**Choice of pressure for a target Drude plasma energy of Al2Pt (antifluorite)**

Runs with PBEsol in the unnamed plane-wave code determine at which pressure the Drude plasma energy of Al2Pt (antifluorite) comes to 8.01 eV, within 0.01 eV. Runs can be made at 0, 1.5, 3 and 4.5 GPa and at no other settings.

At 3 GPa, the first run yields 8.05 eV. The result exceeds the target, but one run cannot show the direction. A second run, at 4.5 GPa, yields 8.09 eV. The last two runs, joined by a straight line, point to about 1.5 GPa. The nearest setting, 1.5 GPa, gives 8.01 eV. This is within tolerance of the target, 8.01 eV, and the search ends after three runs.

All runs described above, in the order performed:

```
pressure (GPa)  Drude plasma energy (eV)
3                                   8.05
4.5                                 8.09
1.5                                 8.01
```